The aim here is to find the strain along [001] under uniaxial stress for which IrWO6 (P4/mmm) has a uniaxial stress of -11.00 GPa, within 2.00 GPa, using PET-OMat-S calculations in UPET. Runs are limited to -2.4, -1.2, +1.2 and +2.4 %, and no intermediate settings are available.

We begin at +2.4 %, which gives 11.35 GPa. Physically, more stretching needs more tensile stress. As the value so far is too high, the next run was made with +1.2 %, which yields 5.88 GPa. Drawing a straight line through the two most recent points gives about -2.5 % for the target. The closest setting we can use is -2.4 %, and it yields -15.20 GPa. The last two results define a straight line that meets the target at about -1.7 %. At -1.2 %, the nearest setting available, the value is -6.96 GPa. The settings -2.4 % and -1.2 % are neighbours, and their results bracket the target of -11.00 GPa. Neither result is within the tolerance, so no setting satisfies the search. The best available is -1.2 %, which gives -6.96 GPa, while a linear estimate places the target at about -1.8 %.